## The density of CsAuO (I4/mmm) as a function of share of Au replaced by Ag

Calculations with PBEsol in the unnamed code serve to find the share of Au replaced by Ag that brings the density of CsAuO (I4/mmm) to 5.367 g/cm³, to within 0.100 g/cm³. Calculations are available only at 0, 25, 50, 75 and 100 %, so the answer must be chosen from these settings.

A first calculation at 75 % yields 5.894 g/cm³. The value is too high so far, and the direction of change is not yet known, so 25 % is tried next. The result is 6.859 g/cm³. The last step went the wrong way, so the next run is on the other side, at 100 %. It gives 5.410 g/cm³. This meets the target of 5.367 g/cm³ within the tolerance, and no further runs are needed.